### A crystal with a chosen effective hole mass among crystals that contain indium

Which of 8 crystals that contain indium has an effective hole mass of 0.09 mₑ, within 0.01 mₑ? We calculate the effective hole mass for one candidate at a time, using AK13 in VASP. The crystal structures were relaxed with r2SCAN before these calculations. The table below lists the minimum direct gap of each candidate. These values come from earlier calculations.

| candidate | minimum direct gap (eV) |
|---|---|
| AlGa3InN5 (R3m) | 1.468 |
| AlGa3InAs5 (R3m) | 0.958 |
| AlGa3InP5 (R3m) | 2.043 |
| In4Cu4Se7S (Imm2) | 0.518 |
| AlIn2Sb2P (P3m1) | 0.302 |
| AlGaIn2Sb4 (R3m) | 0.348 |
| AlGa3InSb5 (R3m) | 0.377 |
| In2AsP (I-42d) | 1.122 |

I used a trend from earlier results for crystals that contain indium. In these, a larger minimum direct gap mostly comes with a larger effective hole mass.

The search begins with AlGa3InP5. Its effective hole mass is 0.42 mₑ. The result is above the target. The next candidate should have a smaller minimum direct gap. We choose In2AsP, at 1.122 eV. It gives 0.24 mₑ. From the last two results, a straight line suggests a minimum direct gap near 0.355 eV. We take AlGaIn2Sb4, whose minimum direct gap is 0.348 eV. The result is 0.09 mₑ. It meets the target within the tolerance. The search needed three runs to find this crystal.